The goal is to find the pressure that gives MgS (rock salt) a minimum direct gap of 4.4 eV, within 0.1 eV. Calculations with PBEsol+D3(BJ)-ATM in the unnamed plane-wave code are used for this. The calculations can only be done at 0, 2.5, 5 and 10 GPa.

The first run, at 0 GPa, gives 3.9 eV. The first result, taken at the outermost setting, was under the target. The search can only move one way from there, so 2.5 GPa followed, giving 4.2 eV. Following a straight line through the last two points, the target lies near 4.2 GPa. The next run is therefore at 5 GPa. It gives 4.4 eV. The result matches 4.4 eV within the tolerance. So the search stops after three runs.